**The biaxial strain in the (010) plane required for a target volume per atom in NiCu2Ag3Sn2 (Pmm2)**

To locate the biaxial strain in the (010) plane that brings the volume per atom of NiCu2Ag3Sn2 (Pmm2) to 16.593 Å³ (tolerance 0.008 Å³), we carried out a series of PET-OMat-S calculations with UPET. Calculations are available only at the following settings: -1.5, -1, -0.5 and 0 %.

The first run, at 0 %, gives 16.717 Å³.

Because stretching a crystal usually gives it more volume, a value that is too high indicates on which side the target lies. The next run was therefore made at -1 % and yielded 16.598 Å³.

The tolerance is thus satisfied, and the search terminates after two runs.